# Searching films with (10-10) faces for a target electron affinity

The target is an electron affinity of 2.42 eV, within 0.10 eV, and the candidates are 13 films with (10-10) faces. Calculations with HSE06 in VASP are run for one candidate after another. Before these calculations, the structures had been relaxed with a different method, PBE. For each candidate, the band gap is already known from previous calculations and is listed below.

| candidate | crystal structure | film | band gap (eV) |
|---|---|---|---|
| Hg2SeS(10-10) | P6_3mc | 7.5 Å | 1.1 |
| Si(10-10) | R-3 | 3.4 Å, H-capped | 3.6 |
| AgHF2(10-10) | R-3m | 8.9 Å | 2.7 |
| Al6As5P(10-10) | P31m | 18.1 Å | 2.2 |
| Pb4SeS3(10-10) | R-3m | 6.2 Å | 0.8 |
| PbSnS2(10-10) | R-3m | 7.3 Å | 1.3 |
| PbS(10-10) | P6_3mc | 7.1 Å | 1.5 |
| AlP(10-10) | wurtzite | 6.7 Å | 2.6 |
| InN(10-10) | wurtzite | 12.4 Å | 0.8 |
| Rb2SnF6(10-10) | P-3m1 | 10.7 Å | 7.6 |
| InAs(10-10) | wurtzite | 11.3 Å | 1.1 |
| Cd2TeSe(10-10) | – | 8 Å, Te at the surface | 1.8 |
| ZnO(10-10) | wurtzite | 11.4 Å | 2.4 |

Earlier results for films with (10-10) faces show that those with a larger band gap mostly have a smaller electron affinity. The next candidate is chosen with this in mind.

The first calculation is for Hg2SeS(10-10). Its electron affinity comes out as 4.88 eV.

The result is above the target. The search therefore moves to a crystal with a larger band gap, Rb2SnF6(10-10) (7.6 eV), which gives 1.57 eV.

The last result falls short of the target, so Si(10-10) is calculated next, with a smaller band gap of 3.6 eV. It gives 2.39 eV.

The search is complete after three runs, because this crystal matches the target within the tolerance.